# Searching among crystals that contain bromine for a crystal with a chosen formation energy

The aim is to find which of 11 crystals that contain bromine has a formation energy of -1.00 eV/atom, within 0.06 eV/atom, calculating one candidate at a time with PBE in VASP 6.6.1.

Earlier calculations already provide volume per atom for all candidates, summarised in this table.

```
candidate    structure  volume per atom (Å³)
ZrBrCl          P4/nmm                23.153
Na5Br4Cl        I4/mmm                26.656
TiBrCl          P4/nmm                22.598
Ta4BrN            P4mm                17.127
Cs4BaBr6          R-3c                47.756
Rb2IBr          P4/mmm                41.099
NaAgBr2           P3m1                26.150
Ag2Hg2BrCl3       Pmm2                27.438
CsTlBr2          P-3m1                44.303
HfBrCl          P4/nmm                22.134
Cu4Br3Cl         Pm-3m                19.098
```

For crystals that contain bromine, earlier results indicate that formation energy mostly falls where volume per atom is larger. The search uses this to pick candidates. Starting with Cs4BaBr6, the calculation gives -2.00 eV/atom. Since the result is too low, Na5Br4Cl is chosen next for its smaller volume per atom of 26.656 Å³, and it gives -1.68 eV/atom. Too low. Next is Ta4BrN, whose volume per atom of 17.127 Å³ is smaller, with a result of -0.29 eV/atom. From the last two results, a straight line points to a volume per atom of about 21.994 Å³. Closest to that is HfBrCl, with 22.134 Å³, which gives -0.59 eV/atom. Since the result is too high, NaAgBr2 is chosen next for its larger volume per atom of 26.150 Å³, and it gives -1.01 eV/atom. With this result the crystal that was looked for has been found.